Calculations with PBEsol in Quantum ESPRESSO 7.5 are made, one candidate after another, to find which of 11 crystals that contain beryllium reaches an entropy at 298 K of 18.26 J/(K·mol of atoms) within 0.90 J/(K·mol of atoms). For each of the candidates, the volume per atom is already known from previous calculations and is shown below.

| candidate | structure | volume per atom (Å³) |
|---|---|---|
| BeCdTeSe | Pmm2 | 24.82 |
| BeSO4 | I-4 | 11.79 |
| Zn3BeSe4 | P-43m | 20.85 |
| HfBe | CsCl type | 14.81 |
| Be2TeSe | P-4m2 | 19.40 |
| Be5Co | F-43m | 7.91 |
| Be2TeS | P-4m2 | 17.88 |
| BeAlNi2 | Heusler | 10.33 |
| BeNi | CsCl type | 8.62 |
| LiBeAs | P4/nmm | 14.14 |
| BeAu | CsCl type | 12.54 |

The selection is guided by a trend found earlier for crystals that contain beryllium: those with a larger volume per atom tend to have a higher entropy at 298 K.

For Zn3BeSe4, the first candidate, the calculation yields 32.47 J/(K·mol of atoms). This is too high, so a crystal with a smaller volume per atom is taken next: BeAlNi2, whose volume per atom is 10.33 Å³. It gives 23.02 J/(K·mol of atoms). A smaller volume per atom is called for, as the last value was too high. For Be5Co, with a volume per atom of 7.91 Å³, the calculation gives 12.80 J/(K·mol of atoms). A straight line through the last two results places the target at a volume per atom of about 9.20 Å³. Of the remaining candidates, BeNi comes nearest (8.62 Å³), and it gives 18.07 J/(K·mol of atoms). This value agrees with the target of 18.26 J/(K·mol of atoms) within the tolerance, so this crystal is the one sought.